# Which biaxial strain in the (0001) plane gives Ge3N4 (P6_3/m) the wanted density

The aim is to find the biaxial strain in the (0001) plane at which the density of Ge3N4 (P6_3/m) comes to 5.090 g/cm³, within 0.010 g/cm³, using PET-OMAD-S calculations in UPET 0.3.1. The accessible settings are limited to 0, +1, +2 and +3 %, and no intermediate values can be run.

The first run, at 0 %, gives 5.254 g/cm³. Because stretching a crystal usually lowers its density, a value that is too high indicates which side to search next. The choice is +1 %, giving 5.174 g/cm³.

Next, a linear estimate through the last two runs gives about +2.1 %, so the run is made at +2 %, the nearest available. It gives 5.094 g/cm³. This is within the tolerance of the target, and the search ends.